# Which of the crystals that contain lead reaches the wanted minimum direct gap

Which of 13 crystals that contain lead has a minimum direct gap of 1.764 eV, within 0.100 eV? The minimum direct gap is calculated with HSE06@PBE in GPAW 26.7.0, one candidate at a time. Before these calculations, the structures had been relaxed with rev-vdW-DF2.

For each candidate, the mean atomic mass is already available:

```
candidate,structure,mean atomic mass (u)
CdPbSe2,P3m1,119.4
PbBr2,R-3m,122.3
Pb8Se7S,Amm2,140.2
SiPbSbAs,R3m,108.0
Ag2PbSbI,P3m1,134.3
Sn2Pb2Te3Se,Pm,139.2
BaPb2C2O6F2,R-3m,54.6
GePbO2,Pc,78.0
ZnPb2I6,P3m1,137.9
Pb4Se3S,Pmm2,137.2
SnPbTeS,R3m,121.4
Pb4SeS3,P4/mmm,125.5
Pb2O3,Cmcm,92.5
```

For crystals that contain lead, earlier results show that the minimum direct gap is mostly smaller where the mean atomic mass is higher. This helps in choosing which candidate to try.

1. The search starts with GePbO2, which gives 3.174 eV.
2. Since the value is too high, SiPbSbAs is chosen next for its higher mean atomic mass, 108.0 u. It gives 1.383 eV.
3. By a linear estimate from the last two results, the target lies near a mean atomic mass of 101.6 u. The closest candidate left is Pb2O3 (92.5 u). It gives 1.801 eV.

This crystal meets the target, which ends the search after three runs.